I want to know at what biaxial strain in the (001) plane the volume per atom of LiHO (P4/nmm) comes to 7.85 Å³, within 0.01 Å³, and I determine this from LDA calculations run in SIESTA 5.4.2. My runs are limited to -2, -1, 0, +1 and +2 %.

Starting point: 0 %, with a result of 8.00 Å³. Status: the value is too high. From physics, stretching a crystal usually gives it more volume. I therefore ran -1 % next, which returned 7.94 Å³.

From the last two runs, a linear estimate points to about -2.5 %, so I chose -2 % as the nearest available setting. It gives 7.85 Å³. This value is acceptable, and I stopped the search.